Calculations with UPET at the PET-OMat-S level are employed to determine the biaxial strain in the (0001) plane at which the density of ZnBeTeSe (P3m1) equals 5.15 g/cm³ within 0.01 g/cm³. Because runs can be performed only at -1.5, -0.75, 0, +0.75 and +1.5 %, the discussion that follows is confined to these settings.

The opening run is made at 0 % and returns 5.03 g/cm³. The result so far was too low, and since stretching a crystal usually lowers its density, the next run used -1.5 %, which gave 5.16 g/cm³. As this result falls within the tolerance around the target of 5.15 g/cm³, the search stopped at this point. Between the calculated settings, exactly 5.15 g/cm³ would correspond to roughly -1.385 %.